### Search among crystals of three elements for a prescribed band gap

Which of 9 crystals of three elements has a band gap of 3.614 eV within 0.200 eV? To answer this, the band gap was calculated candidate by candidate using HSE06 in the unnamed plane-wave code.

The table below lists the formation energy of each candidate as known from earlier calculations.

| candidate | formation energy (eV/atom) |
|---|---|
| MgHfN2 (P3m1) | -1.43 |
| MgGeSe3 (R-3) | -0.56 |
| GdGa3O6 (C2/m) | -2.28 |
| CsSnBr3 (Pnma) | -1.34 |
| CoIr2Sn3 (Cmmm) | -0.18 |
| Mn4C3O (R-3m) | -0.04 |
| Ta2AlRu3 (P4/mmm) | -0.75 |
| Pd5PtC2 (C2) | 0.09 |
| ScTaO4 (P2/c) | -3.35 |

The choice of candidates relied on earlier results for crystals of three elements, in which the band gap is mostly smaller where the formation energy is higher. The first candidate is ScTaO4, with a band gap of 5.835 eV. The result is too high. The next candidate, GdGa3O6, has a higher formation energy (-2.28 eV/atom) and gives 4.390 eV. A straight line through the last two points reaches the target at a formation energy of about -1.71 eV/atom. Among the candidates not yet calculated, MgHfN2 (-1.43 eV/atom) is closest and yields 3.481 eV. This crystal meets the criterion, and the search stops here.